Take 13 point defects in crystals that contain boron. We're looking for a substitution energy of -1.202 eV, to within 0.200 eV. We compute one candidate at a time, with PBEsol in VASP 6.6.1. The table below shows the change in volume per atom for each candidate. We have these from earlier calculations.

| candidate | crystal structure | defect | change in volume (%) |
|---|---|---|---|
| AlMoB | Cmcm | Sn-doped, cell of 30 atoms | 1.8 |
| MoB2 | P6/mmm | Cl-doped, cell of 24 atoms | 9.5 |
| GaBP2 | P3m1 | Ge-doped, cell of 36 atoms | 0.0 |
| KBe2BO3F2 | R32 | Ra-doped, cell of 36 atoms | 4.5 |
| B3AsP2 | Pmm2 | Si-doped, cell of 24 atoms | 3.9 |
| Ni2B | I4/mcm | Cu-doped, cell of 24 atoms | 0.5 |
| GaBN2 | P3m1 | Pb-doped, cell of 48 atoms | 2.6 |
| AlB2 | P6/mmm | Pb-doped, cell of 54 atoms | 3.9 |
| Ta3B4 | Immm | Ti-doped, cell of 35 atoms | -0.5 |
| B4PN3 | Cm | C-doped, cell of 40 atoms | 1.0 |
| GaBO3 | R-3c | Si-doped, cell of 40 atoms | 3.2 |
| YNi2B2C | I4/mmm | La-doped, cell of 30 atoms | 1.6 |
| InBSb2 | P-4m2 | Sn-doped, cell of 32 atoms | 0.5 |

Earlier results on point defects in crystals that contain boron tell us something. Changes in volume per atom and substitution energies mostly rise together there. A larger change in volume per atom points to a higher substitution energy. That guides the search.

The first run is Cu-doped Ni2B, and it gives 0.583 eV. Too high. So next we want a smaller change in volume per atom. That's Ti-doped Ta3B4, at -0.5 %. It gives -1.110 eV. So this is the crystal we were looking for.